Setting the density of states near the Fermi level of Ti2PBr (P-6m2) by biaxial strain in the (0001) plane

At which biaxial strain in the (0001) plane does the density of states near the Fermi level of Ti2PBr (P-6m2) reach 0.75 states/eV per atom, within 0.01 states/eV per atom? Calculations with PBE in CP2K 2026.2 are used to find out. The available settings are limited to -1, 0, +1 and +2 %.

At 0 %, the first result is 0.66 states/eV per atom. The result falls short of the target. To see which way to go, a second run at -1 % follows, giving 0.59 states/eV per atom. A linear estimate from the last two runs points to about +1.3 %. The closest setting we can use is +1 %, and it gives 0.76 states/eV per atom. That falls within tolerance, which finishes the search in three runs.